# Search for a target mean nearest-neighbour distance among crystals that contain iron

To identify which of 12 crystals that contain iron has a mean nearest-neighbour distance of 2.018 Å within 0.020 Å, we compute the mean nearest-neighbour distance of individual candidates sequentially with SevenNet-l3i5 in SevenNet 0.13.0. The following table gives the known mean atomic mass for all candidates.

| candidate | mean atomic mass (u) |
|---|---|
| Sr2Fe2O5 (P4/mmm) | 40.77 |
| VAlFe2 (Heusler) | 47.40 |
| MgFe3O4 (Pm-3m) | 31.98 |
| FeCu2GeS4 (I-42m) | 47.98 |
| Fe2CoNi2 (P4/m) | 57.60 |
| MnFe3CoNi3 (P-4m2) | 57.19 |
| TlFeCo2 (Heusler) | 94.52 |
| MgFeF4 (Cmmm) | 26.02 |
| Cr2FeCoMo2B4 (P2/m) | 45.39 |
| YFe2Si2 (I4/mmm) | 51.35 |
| ZnFe5O8 (F-43m) | 33.76 |
| FeCoSi2 (P2_1) | 42.74 |

For crystals that contain iron, prior data suggest that the mean atomic mass and the mean nearest-neighbour distance rise together: a higher mean atomic mass mostly coincides with a larger mean nearest-neighbour distance. This relation is used to guide the search. For the first candidate, Fe2CoNi2, the calculation yields 2.466 Å. With the result too high, MgFeF4 is selected for its lower mean atomic mass (26.02 u). Its calculated value is 2.011 Å. Its result meets the target of 2.018 Å, so this is the crystal that was looked for.